**The biaxial strain in the (0001) plane at which HfSiC2 (P6_3mc) reaches a chosen maximum zone-centre phonon frequency without LO shift**

Using PBEsol in the unnamed plane-wave code, we calculate the maximum zone-centre phonon frequency without LO shift of HfSiC2 (P6_3mc) at several values of the biaxial strain in the (0001) plane until it reaches 840.4 cm⁻¹, within 0.5 cm⁻¹. Calculations are available only at -1.6, -0.8, 0, +0.8 and +1.6 %, so the answer has to be chosen from among these settings.

We begin at 0 % and obtain 835.5 cm⁻¹. The value is below the target, but one run alone does not show the direction, so we try +0.8 % next and obtain 833.0 cm⁻¹.

Taking the last two runs as points on a straight line puts the target at roughly −1.57 %. Running at −1.6 %, as near to that as the settings allow, gives 840.3 cm⁻¹. With this result inside the tolerance, the search is finished.